The question is at which biaxial strain in the (001) plane the volume per atom of NaAgO (half-Heusler) reaches 14.78 Å³, within 0.04 Å³. Calculations with PET-MAD-S 1.6 in UPET 0.3.1 provide the answer. Only the settings -2, -1, 0, +1 and +2 % can be examined, as the runs are restricted to these values.

A first run at 0 % produces 14.66 Å³. It is known that stretching a crystal usually gives it more volume. As the result so far was too low, the search continued with +2 %, yielding 15.09 Å³. Drawing a straight line through the last two points suggests a setting of about +0.6 %. The calculation at +1 %, the nearest possible value, gives 14.87 Å³. Although the target of 14.78 Å³ lies between the values obtained at the neighbouring settings 0 % and +1 %, neither value is within the tolerance, so the search found no setting. The nearest result, 14.87 Å³, belongs to +1 %, and interpolating along a straight line gives about +0.6 % as the point where the target would be reached.